### Matching a wanted density within a set of crystals of space group P-3m1

Which of 14 crystals of space group P-3m1 has a density of 4.7 g/cm³, within 0.4 g/cm³? We calculate the density for one candidate at a time, with PW91 in SIESTA 5.4.2. The table gives the known mean atomic mass of each candidate.

| candidate | mean atomic mass (u) |
|---|---|
| YSc2N3 | 36.8 |
| SrCd2Si2 | 73.7 |
| P2O3 | 22.0 |
| Mg3As2 | 44.6 |
| Mg3Sb2 | 63.3 |
| Mg3P2 | 27.0 |
| Hf2TaC2N | 96.0 |
| In3Pt2 | 146.9 |
| Hf4Mo2CN5 | 82.3 |
| SrSi2Ge2 | 57.8 |
| InTe2 | 123.3 |
| ZrHf2C2N | 81.0 |
| Y2O3 | 45.2 |
| Mg3Bi2 | 98.2 |

The mean atomic mass helps us here. In earlier results for crystals of space group P-3m1, crystals with a higher mean atomic mass mostly also had a higher density. The first candidate is InTe2. Its density comes out as 6.5 g/cm³. The value is above the target. Next comes Mg3Bi2, whose mean atomic mass is lower at 98.2 u. The result is 5.6 g/cm³. A linear estimate through the two most recent results gives a mean atomic mass of about 73.1 u. Of the candidates still available, SrCd2Si2 lies nearest at 73.7 u, and its result is 4.8 g/cm³. The result is close enough to 4.7 g/cm³, and the search stops here.